Here the biaxial strain in the (0001) plane is varied until the mean nearest-neighbour distance of Ga2CS (P3m1) lies within 0.0010 Å of 2.0915 Å. Every run uses r2SCAN and the program VASP. We are restricted to the settings 0, +1, +2 and +3 %, since runs are possible at these and at no others.

A first calculation at 0 % yields 2.0679 Å. As the current value is too low and stretching a crystal usually moves its atoms apart, the search moves to +1 %. This gives 2.0761 Å. The straight line through the last pair of points crosses the target at about +2.9 %, so the next run is at +3 %, the nearest setting. It yields 2.0922 Å. This meets the target of 2.0915 Å within the tolerance, and the search ends after three runs.